Matching a target effective electron mass within crystals of four elements

Using SCAN+rVV10 in VASP, I calculate the effective electron mass of one candidate at a time, looking among 11 crystals of four elements for a value of 0.35 mₑ within 0.03 mₑ. For each candidate, the band gap is already known from earlier calculations:

\begin{tabular}{lrr}
\hline
candidate & structure & band gap (eV) \\
\hline
Zn2SiSnP4 & I-4 & 1.397 \\
GaBiSeO6 & P312 & 1.871 \\
La2AlInO6 & R-3 & 4.940 \\
Al3CuAs2Te2 & P-4m2 & 0.979 \\
AlGaInP3 & P3m1 & 1.457 \\
Bi4Te4SO & P2/m & 0.334 \\
AlGa2InO6 & Cm & 2.759 \\
Al3CuP2Te2 & P-4m2 & 0.773 \\
AlGaBP3 & P3m1 & 1.264 \\
GaBiTeO6 & P312 & 2.654 \\
LiIn3Sb2Te2 & P-4m2 & 0.383 \\
\hline
\end{tabular}

Earlier results for crystals of four elements show that those with a larger band gap mostly have a larger effective electron mass. I use this to guide the choice. My first run is for Bi4Te4SO. The effective electron mass is 0.06 mₑ. Below the target, so the next candidate should have a larger band gap. GaBiSeO6, at 1.871 eV, gives 0.75 mₑ. A linear estimate places the target at about 0.980 eV in band gap. Among the remaining crystals, Al3CuAs2Te2 (0.979 eV) is nearest. Its result is 0.38 mₑ. That puts it within the tolerance of the target, so this is the crystal sought, found after three runs.